## Selecting from crystals of two elements by volume per atom

Here the question is which of 8 crystals of two elements reaches a volume per atom of 26.172 Å³, within 0.400 Å³. The candidates are calculated with PBE+D3+SOC in VASP 6.6.1, one at a time. The following table lists the candidates together with their mean atomic mass, which is already known.

| candidate | mean atomic mass (u) |
|---|---|
| Ag2O (CdI2 type) | 77.25 |
| BiSb (R3m) | 165.37 |
| NaCd3 (Fm-3m) | 90.06 |
| Ag2Cl (CdI2 type) | 83.73 |
| NaGa3 (Fm-3m) | 58.04 |
| SbAs (R3m) | 98.34 |
| Ag2F (CdI2 type) | 78.25 |
| SbP (R3m) | 76.37 |

For crystals of two elements, a higher mean atomic mass has mostly gone together with a larger volume per atom in earlier results. We use this to decide which candidate to try.

Our first choice is BiSb, and its volume per atom turns out to be 33.708 Å³.

This is too high, so a crystal with a lower mean atomic mass comes next: SbAs, with 98.34 u. It gives 25.924 Å³.

This crystal therefore meets the target, and the search stops after two runs.